The biaxial strain in the (111) plane at which MgO (rock salt) reaches the wanted mean nearest-neighbour distance

Our aim was to tune the biaxial strain in the (111) plane until the mean nearest-neighbour distance of MgO (rock salt) came within 0.002 Å of 2.109 Å. All runs were done in LAMMPS with rigid-ion Morse. Our choice was restricted to the settings we could actually run, which were -3.6, -2.4, -1.2 and 0 %.

The first run, at 0 %, gives 2.120 Å. So far the value is too high. We know that stretching a crystal usually moves its atoms apart, so the next step was -2.4 %, which gave 2.097 Å. From a straight line through the last two runs we expect the target at about -1.1 %. The nearest setting is -1.2 %, giving 2.109 Å. That lies within the tolerance of the target, so no more runs are needed.